**Finding the biaxial strain in the (100) plane at which Cd3HgSe2S2 (Pmm2) reaches a given volume per atom**

We want to find the biaxial strain in the (100) plane that brings the volume per atom of Cd3HgSe2S2 (Pmm2) to 27.058 Å³, with a tolerance of 0.040 Å³, using PBEsol calculations in VASP. The setting cannot be varied freely here, because results can be obtained at -1.5, -0.75, 0, +0.75 and +1.5 % and at no other values.

At 0 %, the starting point, the result is 26.652 Å³. At this stage the value is too low. It is known that stretching a crystal usually gives it more volume, and so the setting +1.5 % should bring the value closer to the target. The run gives 27.054 Å³. The result is within the tolerance of the target, so we stop here, having made two runs.